To find out which number of layers gives CdH2O2 (P-3m1) a band gap of 1.73 eV, within 0.02 eV, we carry out a series of rev-vdW-DF2 calculations in VASP 6.6.1. Calculations are available only at the following settings: 1, 2, 3 and 4 layers.

Starting at 1 layer, the result is 2.13 eV. Starting at the limit of the range, the first run gave too high a value. The remaining settings all lie on one side of it. Of these, 3 layers comes next. Its run gives 1.79 eV. We are closer but not there yet, so the next run goes further, to 4 layers. It yields 1.74 eV. This is within the tolerance, so the search ends here after three runs.